### Screening crystals that contain indium for a target minimum direct gap

Calculations with PBE in VASP, done for one candidate at a time, are used to find which of 11 crystals that contain indium has a minimum direct gap of 1.92 eV, within 0.02 eV.

Earlier calculations give the following values of formation energy for the candidates.

| candidate | structure | formation energy (eV/atom) |
|---|---|---|
| GaIn2N3 | Cmc2_1 | −0.0808 |
| Sc8GaInN10 | P-1 | −1.4660 |
| Al2GaIn3N6 | Cm | −0.4270 |
| LiInO2 | P-6m2 | −1.6749 |
| AlGa3In2P6 | Cm | −0.3755 |
| ScAl2InO6 | P2_1/c | −2.6008 |
| YIn2N3 | P-3m1 | −0.3802 |
| V3In3N8 | P-6 | −0.2100 |
| Ga3In2P5 | R3m | −0.3118 |
| Zn2GaIn3O8 | Cm | −1.5569 |
| YSc2InN4 | Cmmm | −1.2457 |

Earlier results for crystals that contain indium show that those with a higher formation energy mostly have a smaller minimum direct gap. This guides the choice of candidates.

For V3In3N8, the first candidate, the result is 0.83 eV. For ScAl2InO6, chosen for its lower formation energy of −2.6008 eV/atom after a result that was too low, the calculation gives 1.93 eV. That is close enough to 1.92 eV, so the search stops after two runs.